This search covers 14 crystals of space group I4/mmm. The target maximum zone-centre phonon frequency without LO shift is 346.5 cm⁻¹, within 20.0 cm⁻¹. Candidates are calculated one after the other with PBEsol in VASP 6.6.1. Known values of mean nearest-neighbour distance from earlier calculations are given in the table for each candidate.

| candidate | mean nearest-neighbour distance (Å) |
|---|---|
| BaAl4 | 2.842 |
| Cs2HgO2 | 2.330 |
| Sb2TeS2 | 2.831 |
| SrGa2Cd2 | 2.770 |
| Zr4TaC5 | 2.273 |
| Cs2PdI6 | 2.970 |
| Ta2VC3 | 2.132 |
| KCu2Se2 | 2.625 |
| BaAu2S2 | 2.788 |
| TiW2 | 2.699 |
| BaBe2P2 | 2.437 |
| Ba2HfSe2S2 | 2.723 |
| Nb2VCN2 | 2.100 |
| CaRh2P2 | 2.450 |

Guide for the search: in earlier results for crystals of space group I4/mmm, the maximum zone-centre phonon frequency without LO shift is mostly lower where the mean nearest-neighbour distance is larger.

First candidate: Cs2HgO2. Its maximum zone-centre phonon frequency without LO shift comes out at 609.4 cm⁻¹. This is too high. The next choice is Ba2HfSe2S2, whose mean nearest-neighbour distance is larger, at 2.723 Å. It gives 359.2 cm⁻¹. It meets the target of 346.5 cm⁻¹ within the tolerance. The search stops after two runs.